The task is to find the pressure at which the density of SiGe (zinc blende) reaches 4.102 g/cm³, within 0.010 g/cm³. This is answered by calculations with Tersoff in LAMMPS 22 Jul 2025. Runs are possible at 0, 2, 4 and 6 GPa, and at no intermediate or other setting.

The first run, at 0 GPa, gives 3.931 g/cm³.

With the value too low, the choice of the next setting follows from physics: pressure raises the density. The run at 2 GPa gives 4.019 g/cm³.

Drawing a straight line through the last two points puts the target near 3.9 GPa. The next run is therefore made at 4 GPa, the nearest available setting, and gives 4.101 g/cm³.

This result is acceptable within the tolerance, which ends the search.

The following table records each of the runs described above, in the order in which they were made.

| pressure (GPa) | density (g/cm³) |
|---|---|
| 0 | 3.931 |
| 2 | 4.019 |
| 4 | 4.101 |